For WMoTe2S2 (P-6m2), the biaxial strain in the (10-10) plane is varied until the density equals 7.58 g/cm³ within 0.01 g/cm³. Each run uses rev-vdW-DF2 in VASP 6.6.1. The available settings are restricted to -0.8, 0, +0.8 and +1.6 %.

A first calculation at 0 % gives 7.78 g/cm³. +1.6 % is chosen next because the value so far is too high and stretching a crystal usually lowers its density. It gives 7.58 g/cm³. The result matches 7.58 g/cm³ within the tolerance. The search ends here.